## Finding the biaxial strain in the (0001) plane that gives MoTeS (R3m) a target band gap

The question is at which biaxial strain in the (0001) plane the band gap of MoTeS (R3m) reaches 0.266 eV, within 0.007 eV. I approached it with PBE+D3(BJ) calculations in the unnamed code. Calculations can only be run at the following settings: -1.2, 0, +1.2 and +2.4 %.

At 0 %, the calculation gives 0.358 eV.

The value is above the target. Since one point does not indicate the direction, I tried -1.2 % next, which gave 0.397 eV.

A straight line through the last two runs reaches the target at about +2.8 %. The nearest available setting is +2.4 %, which gave 0.262 eV.

This agrees with 0.266 eV within the tolerance, so no further runs are needed.